This part asks at which strain along [0001] under uniaxial stress the birefringence of Al2O3 (R-3) comes to -0.045, with a tolerance of 0.001. To answer this, calculations were run with PBEsol in VASP. It should be kept in mind that runs are possible only at -1, 0, +1 and +2 %.

The first run, at 0 %, gives -0.042. This is higher than the target. To see which direction helps, a second run is made at +2 %, with a result of -0.034. The last two results suggest, using a straight line, that the target lies at about -0.7 %. The run at -1 %, the nearest available setting, gives -0.045. This result is close enough to the target of -0.045, and the search stops after three runs.

To make the steps easier to follow, every run described above is listed in the table below in the order it was made.

```
strain (%)  birefringence, extraordinary less ordinary index
0                                                     -0.042
2                                                     -0.034
-1                                                    -0.045
```